The aim was to find, among 11 crystals with the half-Heusler structure, one whose mean nearest-neighbour distance is 2.874 Å to within 0.020 Å. I used SevenNet-l3i5 in SevenNet and calculated one candidate at a time. The mean atomic mass of each candidate is already known and is listed below.

\begin{tabular}{lr}
\hline
candidate & mean atomic mass (u) \\
\hline
VNiAs & 62 \\
CePdBi & 152 \\
MnPtSb & 124 \\
MnCoSb & 79 \\
AlCoRu & 62 \\
VNiP & 47 \\
PbHF & 76 \\
TiNiSi & 45 \\
VNiSb & 77 \\
TiCoBi & 105 \\
ErZnPb & 147 \\
\hline
\end{tabular}

Among crystals with the half-Heusler structure, earlier results show that those with a higher mean atomic mass mostly have a larger mean nearest-neighbour distance. I used this to guide the choice.

For the first candidate, TiNiSi, the mean nearest-neighbour distance is 2.407 Å.

That is too low, so I turned next to a crystal with a higher mean atomic mass: ErZnPb, whose mean atomic mass is 147 u. It gives 2.877 Å.

This crystal is the one I was looking for.